At which strain along [11-20] under uniaxial stress does the transverse strain of CaTi4S8 (R-3m) reach -0.50 %, within 0.05 %? Calculations with PBE in SIESTA answer this. The available settings are -2, -1, +1 and +2 %. No others can be used.

We start at +1 %. The result is -0.22 %. The current result is too high. Because a crystal that is stretched in one direction usually shrinks across it, the search turned to +2 %, which gave -0.47 %. The value falls within the tolerance. The search took two runs in all.